**Which of the crystals that contain aluminium has the wanted Debye temperature**

Among 10 crystals that contain aluminium, we look for one whose Debye temperature is 486 K, allowing 6 K. Each candidate's Debye temperature is calculated in turn using GFN1-xTB in tblite 0.8.0. For each candidate, the mean atomic mass is known in advance, as the following table shows.

| candidate | mean atomic mass (u) |
|---|---|
| Al2InP3 (P3m1) | 43.6 |
| Al4As3P (R3m) | 45.5 |
| Al5BP6 (Cm) | 27.6 |
| Al4SbAsP2 (I-42m) | 45.8 |
| AlGa3O6 (R3) | 33.2 |
| Al2GaIn3P6 (P3m1) | 54.5 |
| AlGa5As4P2 (Pmm2) | 61.4 |
| Al3As2P (Cmc2_1) | 43.6 |
| AlP (wurtzite) | 29.0 |
| AlGa3InP5 (R3m) | 50.6 |

For crystals that contain aluminium, earlier results indicate that the mean atomic mass and the Debye temperature mostly move in opposite directions, with a higher mean atomic mass going with a lower Debye temperature. We let this guide the search.

We start with Al2GaIn3P6 and obtain a Debye temperature of 326 K.

That is too low, so the next candidate should have a lower mean atomic mass: AlP, with 29.0 u, which gives 485 K.

The search is thus finished after two runs, since this crystal is the one we set out to find.